Among 10 crystals that contain yttrium, we look for a volume per atom of 21.8 Å³ within 0.7 Å³, computing each candidate with PET-OMAD-S in UPET. Each candidate comes with a known mean atomic mass, as listed here:

| candidate | mean atomic mass (u) |
|---|---|
| YIn3 (Cu3Au type) | 108 |
| Y3AlGaIn3N8 (Cm) | 51 |
| Ca2YInTe5 (P2_1) | 102 |
| Y3Al2InN6 (P3m1) | 43 |
| Li3YBi2 (P-3m1) | 88 |
| YTlTeS (C2/m) | 113 |
| Y2AlGa2N5 (Cm) | 41 |
| YSc2In3N6 (P4mm) | 51 |
| YSc5N6 (P-3m1) | 33 |
| YScAg2 (P4/mmm) | 87 |

Earlier results indicate that, among crystals that contain yttrium, the volume per atom is mostly larger when the mean atomic mass is higher. We let this guide the search.

For YIn3, the first candidate, we obtain a volume per atom of 23.8 Å³.

This is too high, so we take a crystal with a lower mean atomic mass next: Ca2YInTe5, whose mean atomic mass is 102 u. It gives 31.0 Å³.

The result for Ca2YInTe5 moves away from the target, against the rule of thumb. The mean atomic mass is not all that counts. We continue the search. To lower the result, we pick Y3AlGaIn3N8, whose mean atomic mass is lower at 51 u. The calculation gives 12.3 Å³.

Since the result is too low, we go to a higher mean atomic mass: Li3YBi2, at 88 u, gives 22.0 Å³.

This crystal matches the target of 21.8 Å³, and the search stops after four runs.